The question is at which biaxial strain in the (001) plane the Young's modulus of GaAs (zinc blende) equals 104 GPa, to within 1 GPa. It is answered by PBEsol calculations carried out in Quantum ESPRESSO. Runs are available only at the following settings: -1.2, 0, +1.2 and +2.4 %.

At +2.4 %, the calculated value is 101 GPa. First run: boundary setting, value too low. Consequently only one direction is open. The next run, with 0 %, returns 107 GPa. The last two results, joined by a straight line, put the target near +1.2 %. The run is made at +1.2 %, the closest available setting, and gives 104 GPa. This is within the tolerance, and the search ends.